The volume per atom is to be calculated with r2SCAN in the unnamed code, one crystal at a time, until one of 10 crystals of space group P4/mmm is found with a value of 13.8 Å³, within 0.1 Å³.

The mean atomic mass of each candidate is already known and is listed below.

```
candidate  mean atomic mass (u)
CsLiNb2O6                    42
ZnCuO2                       40
Ti2NiW                       85
Nb5Mo3                       94
NiIr3                       159
FeCoPt2                     126
AlRu3W2                     116
NiAg                         83
VWSi4                        58
La2YAlO6                     49
```

For crystals of space group P4/mmm, earlier results suggest that the mean atomic mass and the volume per atom mostly rise together. Candidates with a higher mean atomic mass are therefore expected to have a larger volume per atom. The first run is for AlRu3W2 and gives 14.3 Å³. The result lies above the target, which points to a lower mean atomic mass. The next candidate is Nb5Mo3, with 94 u, and it gives 17.0 Å³. Nb5Mo3 takes the value further from the target, not closer, which shows that the mean atomic mass is only part of the picture. The search carries on. Because the last result exceeds the target, ZnCuO2 is taken next for its lower mean atomic mass of 40 u. Its result is 9.4 Å³. Assuming a linear relation through the last two results, the target corresponds to a mean atomic mass of about 71 u. The remaining candidate closest to this is NiAg, with a mean atomic mass of 83 u, and it yields 13.8 Å³. With this the search is complete. This crystal meets the target of 13.8 Å³ within the tolerance.